At which share of Cl replaced by Br does Y2PCl3 (P4/mmm) have a mean nearest-neighbour distance of 2.7489 Å? A deviation of up to 0.0060 Å is accepted. The search uses PBEsol calculations run in Quantum ESPRESSO 7.5. Only the settings 0, 33.3, 66.7 and 100 % are available for runs.

Run 1: 100 %. Result: 2.7724 Å.

The first run used a setting at one end of the range. Its result was too high. Only settings on one side now remain. The next run uses 66.7 %. It gives 2.7461 Å. This lies within the tolerance. The search ends after two runs.